Which of 12 crystals of space group P3m1 has a maximum zone-centre phonon frequency without LO shift of 410 cm⁻¹, within 10 cm⁻¹, is determined by calculating the maximum zone-centre phonon frequency without LO shift of one candidate at a time with PET-OMat-S+D3(BJ) in UPET 0.3.1.

Earlier calculations give the following values of bulk modulus for the candidates.

```
candidate,bulk modulus (GPa)
Sn3Se5S,31.7
HgPbSe2,26.9
HfSnSe3S,39.0
GaIn2Sb3,44.2
Ga8Se5S3,32.7
Zn2BeSeS2,75.4
MgGeN2,133.4
GaInS2,32.6
Zn3Te2Se,52.1
Zr3HfSe7S,40.6
In4SeS3,30.4
GeSeS,36.8
```

Earlier results for crystals of space group P3m1 show that those with a higher bulk modulus mostly have a higher maximum zone-centre phonon frequency without LO shift. This guides the choice of candidates.

1. The search begins with HgPbSe2, which gives 168 cm⁻¹.
2. With the value too low, the next choice is Zn2BeSeS2, whose bulk modulus of 75.4 GPa is higher. The calculation gives 545 cm⁻¹.
3. From the last two results, a linear estimate locates the target at a bulk modulus of about 58.0 GPa. Zn3Te2Se, at 52.1 GPa, is the closest candidate left and gives 230 cm⁻¹.

The bulk modulus of the wanted crystal is expected to lie between 52.1 GPa and 75.4 GPa, according to the results to date and the rule that guided the search. No untried candidate falls within these bounds, so the search ends here. The closest value, 545 cm⁻¹, was obtained for Zn2BeSeS2.